We sought the strain along [11-20] under uniaxial stress at which GaSb (wurtzite) had a mean nearest-neighbour distance of 2.6328 Å, within 0.0007 Å, and answered the question with PBEsol in GPAW 26.7.0. Only the settings -1.5, -1, -0.5 and 0 % were open to calculation.

The first run, at -1 %, gave 2.6341 Å.

So far the result had been too high. It is known that stretching a crystal usually moves its atoms apart. The search therefore moved to -1.5 %, and this gave 2.6305 Å. The results for -1.5 % and -1 %, two neighbouring settings, bracketed the target of 2.6328 Å without either lying within the tolerance, so no setting was found. The closest result, 2.6341 Å, came from -1 %. A linear estimate put the crossing at about -1.18 %.